Finding the biaxial strain in the (11-20) plane that gives Mg3SeS2 (P-3m1) a chosen minimum optical phonon frequency

At what biaxial strain in the (11-20) plane does the minimum optical phonon frequency of Mg3SeS2 (P-3m1) reach 110.0 cm⁻¹, to within 0.8 cm⁻¹? We answer this with LDA calculations in VASP. Calculations are available only at -2, -1, 0, +1 and +2 %, so the answer has to be one of these settings.

We begin at 0 % and obtain 115.3 cm⁻¹. Too high so far. Since one run alone does not show which way to go, a second one follows at +2 %, yielding 103.6 cm⁻¹. The linear estimate from the last two runs is about +0.9 %. The nearest setting we can use is +1 %, giving 109.5 cm⁻¹. We have thus reached 110.0 cm⁻¹ within the tolerance, and the search finishes here.